# Looking through crystals that contain iron for the right net spin moment per atom outside the frozen 4f shells

To find which of 12 crystals that contain iron reaches a net spin moment per atom outside the frozen 4f shells of 0.66 μB (within 0.06 μB), I calculated candidates one after the other using PBE in VASP.

The table below collects the volume per atom of the candidates from earlier calculations.

```
candidate     structure  volume per atom (Å³)
Tb5Zn2In2Fe2       Pbam                  22.6
SmFe10Mo2          Immm                  13.4
SmGa8Fe4         I4/mmm                  15.0
HoFe4Bi12          Immm                  26.6
Sm3GaFeS7          P6_3                  21.4
Pr8MnFe3         P6_3mc                  27.1
Tm3Fe13B2        P6/mmm                  13.2
SmTmFe4Co13         R3m                  12.9
TbFe10Si2          Immm                  12.6
Sm4Fe3B5           C2/m                  16.7
PrFe6Sn6           Cmcm                  17.9
Dy2ZnFe2           Fdd2                  19.0
```

To choose, I relied on what earlier results show for crystals that contain iron: where the volume per atom is larger, the net spin moment per atom outside the frozen 4f shells is mostly smaller.

TbFe10Si2 came first and gave 1.55 μB.

Too high, so I picked Dy2ZnFe2, whose volume per atom of 19.0 Å³ is larger. Its result was 0.59 μB.

Going by a straight line through the last two results, a volume per atom of about 18.5 Å³ should hit the target. That made PrFe6Sn6, with 17.9 Å³, the next choice, and it gave 1.02 μB.

Unfortunately, the search ended without finding it. What the results and the search rule point to is a volume per atom between 17.9 Å³ and 19.0 Å³, and there is no untested candidate left in that range. The closest value was that of Dy2ZnFe2, at 0.59 μB.